**Screening lead-doped crystals by substitution energy**

Calculations with PBEsol in the unnamed code are run on one candidate at a time to find which of 13 lead-doped crystals has a substitution energy of 2.3 eV, within 0.3 eV. Earlier calculations give the change in volume per atom of each candidate, and these values are listed in the following table.

```
candidate   crystal structure                      defect  change in volume (%)
SrSc2O4                  Cmcm  Pb-doped, cell of 42 atoms                   2.3
Zr2HfTiN4                P2/m  Pb-doped, cell of 32 atoms                   2.9
CuAsS                    Pnma  Pb-doped, cell of 48 atoms                   1.1
GeTe                      R3m  Pb-doped, cell of 54 atoms                   1.1
Ti3In                P6_3/mmc  Pb-doped, cell of 24 atoms                   0.4
Ga5Pd                  I4/mcm  Pb-doped, cell of 24 atoms                   4.3
GaIn4Sb5                  R3m  Pb-doped, cell of 30 atoms                   1.4
AlGa3As2P2                 Cm  Pb-doped, cell of 32 atoms                   2.8
Rh                        fcc  Pb-doped, cell of 27 atoms                   2.2
Co3PdSi3Ge                 R3  Pb-doped, cell of 32 atoms                   3.0
BaBiO3                    R-3  Pb-doped, cell of 30 atoms                  −0.8
Sc3InN                  Pm-3m  Pb-doped, cell of 35 atoms                   0.1
Cr2WP3                  P-6m2  Pb-doped, cell of 24 atoms                   7.1
```

The choice of candidates followed a trend seen in earlier results for lead-doped crystals, where a larger change in volume per atom mostly comes with a higher substitution energy.

A first calculation, for Pb-doped GeTe, returns −0.3 eV. That result is too low, so the next candidate is a crystal with a larger change in volume per atom: Pb-doped Zr2HfTiN4, whose change in volume per atom is 2.9 %. It gives 7.7 eV. From a straight line through the previous two points, the target should correspond to a change in volume per atom of about 1.7 %. The candidate nearest to this is Pb-doped GaIn4Sb5, with 1.4 %, which gives 0.9 eV. A straight line through the last two results puts the target at a change in volume per atom of about 1.7 %. Of the candidates left, Pb-doped Rh comes closest, with 2.2 %, and gives 1.0 eV. To bring the value up, the search turns to Pb-doped AlGa3As2P2, which has a larger change in volume per atom of 2.8 %. Its result is 2.1 eV. That result matches the target of 2.3 eV, so this crystal is the one that was sought.